# The maximum zone-centre phonon frequency without LO shift across crystals that contain tin and the search for a match

Using PBEsol in SIESTA 5.4.2, we went through 13 crystals that contain tin one candidate at a time, looking for one with a maximum zone-centre phonon frequency without LO shift of 83.6 cm⁻¹, within 10.0 cm⁻¹.

The following table collects the mean nearest-neighbour distance for each candidate, as obtained in earlier calculations.

```
candidate	structure	mean nearest-neighbour distance (Å)
SnSb	rock salt	3.0632
GeSn	rock salt	2.8789
PtSn	NiAs type	2.7378
Sn3Se2S	Immm	2.9347
La3Sn	Cu3Au type	3.5227
NiAg5Sn2	Pmm2	2.8109
GeSnSe4	Cmmm	2.6082
NiAuSn8	C222	2.7317
Si6GeSn	P-42m	2.4145
SnP	rock salt	2.7791
SrSn2PbO6	P4/mmm	2.2149
Sc2ZnSn	P4/mmm	2.9213
ZnAg2SnS4	I-4	2.4000
```

For crystals that contain tin, earlier results indicate that the maximum zone-centre phonon frequency without LO shift is mostly lower where the mean nearest-neighbour distance is larger. We rely on this when choosing candidates.

The first candidate is Sc2ZnSn, with a maximum zone-centre phonon frequency without LO shift of 231.1 cm⁻¹. Being above the target, this calls for a candidate with a larger mean nearest-neighbour distance. SnSb, at 3.0632 Å, gives 82.8 cm⁻¹. The result falls within the tolerance, so this is the crystal the search was after.